SevenNet-l3i5 calculations in SevenNet are used to find the biaxial strain in the (001) plane at which the density of Zr3Hf3O2 (C2) equals 9.840 g/cm³ to within 0.020 g/cm³. Runs are available at -2, -1, 0, +1 and +2 % and at no other settings.

We begin at 0 % and obtain 9.740 g/cm³. The value obtained so far is too low. Since stretching a crystal usually lowers its density, the next run uses −1 %, which gives 9.837 g/cm³. The result is close enough to the target of 9.840 g/cm³, and no further runs are needed.